**Finding a crystal with the right linear thermal expansion coefficient at 300 K among crystals of space group P-3m1**

Let's find a crystal among 12 crystals of space group P-3m1 whose linear thermal expansion coefficient at 300 K is 6.87 ×10⁻⁶/K, within 0.40 ×10⁻⁶/K. We run UPET 0.3.1 with PET-OMAD-S on one candidate at a time. Each candidate's Debye temperature is already known from earlier calculations, and the table collects them:

```json
[
  {"candidate": "InAuPd2", "elastic Debye temperature (K)": 216.94},
  {"candidate": "Sc3Au2Pt", "elastic Debye temperature (K)": 249.36},
  {"candidate": "Sc2InN3", "elastic Debye temperature (K)": 644.99},
  {"candidate": "CaMg2Sb2", "elastic Debye temperature (K)": 281.32},
  {"candidate": "SrMg2As2", "elastic Debye temperature (K)": 342.00},
  {"candidate": "Cd2SnS3", "elastic Debye temperature (K)": 268.47},
  {"candidate": "Al3Ni2", "elastic Debye temperature (K)": 586.54},
  {"candidate": "HfTaC2", "elastic Debye temperature (K)": 484.65},
  {"candidate": "RhRu", "elastic Debye temperature (K)": 497.83},
  {"candidate": "Y3InAg2", "elastic Debye temperature (K)": 217.10},
  {"candidate": "ZrTi2Os3", "elastic Debye temperature (K)": 368.51},
  {"candidate": "Sc3Au2Rh", "elastic Debye temperature (K)": 265.30}
]
```

We can use a trend from earlier results: among crystals of space group P-3m1, when the Debye temperature goes up, the linear thermal expansion coefficient at 300 K mostly goes down. So when the linear thermal expansion coefficient at 300 K should be smaller, we pick a candidate whose Debye temperature is higher.

1. We start with InAuPd2, and its linear thermal expansion coefficient at 300 K comes out as 15.33 ×10⁻⁶/K.
2. The result exceeds the target. The next choice, HfTaC2, has a higher Debye temperature of 484.65 K and gives 5.76 ×10⁻⁶/K.
3. With the value below the target, ZrTi2Os3 is tried next for its lower Debye temperature of 368.51 K. The result is 6.57 ×10⁻⁶/K.

This result is close enough to 6.87 ×10⁻⁶/K, which makes it the crystal we were after.